## Biaxial strain in the (0001) plane at which CaSi2 (R-3m) attains the wanted volume per atom

At which biaxial strain in the (0001) plane does the volume per atom of CaSi2 (R-3m) come to 23.08 Å³, within 0.09 Å³? This is answered by PBE calculations carried out in SIESTA. Runs are restricted to -2.4, -1.2, 0, +1.2 and +2.4 %, and no other settings can be used.

The first run, at 0 %, gives 22.63 Å³. It is known that stretching a crystal usually gives it more volume. With the current value too low, +2.4 % was therefore chosen next, and 23.52 Å³ was obtained.

A linear estimate from the last two runs puts the target near +1.2 %. At +1.2 %, the closest setting available, 23.07 Å³ is obtained. The result at +1.2 %, 23.07 Å³, meets the target of 23.08 Å³. Three runs were needed in total.